# Target in-plane stress for BiSBr (Pnma): a search over biaxial strain in the (010) plane

This workflow looks for the biaxial strain in the (010) plane that brings the in-plane stress of BiSBr (Pnma) to 0.751 GPa, allowing a deviation of 0.080 GPa, and answers the question with PET-MAD-S 1.6+D3(BJ) calculations in UPET. The available settings are -2, -1, +1 and +2 %, and runs at any other setting are not possible.

The search begins at -1 %, where the calculation gives -0.388 GPa.

The value obtained so far is too low. Because more stretching needs more tensile stress, the search moves to +2 %, which gives 0.741 GPa. This result lies within the tolerance around the target of 0.751 GPa, so the search stops here after two runs.